Selecting among crystals of space group Pm a crystal with a prescribed longitudinal speed of sound

From 12 crystals of space group Pm, a crystal is to be identified whose longitudinal speed of sound is 5.1 km/s, within 0.1 km/s. The longitudinal speed of sound is obtained one candidate at a time from MACE-MPA-0 calculations in MACE. For each candidate, the mean nearest-neighbour distance has already been calculated. The values are as follows.

```
candidate,mean nearest-neighbour distance (Å)
NiPt2IrSi4,2.384
MgCdO2,2.044
TaNbC2,2.174
NiPd3Pt4Si8,2.416
CoNi3Si2Ge2,2.315
Zr3HfSi4,2.583
Zr2Si3GeN8,1.811
NiPd3Pt2Si3,2.399
Ta4NbV3C4,2.100
SrHfZnCd3Sb4,2.919
CdSnH2O4,1.438
TiNi2PdGe4,2.450
```

The choice is guided by earlier results for crystals of space group Pm: where the mean nearest-neighbour distance is larger, the longitudinal speed of sound mostly takes a smaller value.

The first crystal calculated is CdSnH2O4, with a result of 5.3 km/s.

To lower the result, the search moves to a larger mean nearest-neighbour distance: Zr2Si3GeN8, with 1.811 Å, gives 6.6 km/s.

The rule of thumb fails for Zr2Si3GeN8, whose result moved away from the target. The mean nearest-neighbour distance is thus not decisive on its own, and further candidates are calculated. As the value exceeds the target, the next candidate should have a larger mean nearest-neighbour distance. This is NiPt2IrSi4, at 2.384 Å, which gives 5.1 km/s.

This crystal therefore satisfies the condition, and the search ends after three runs.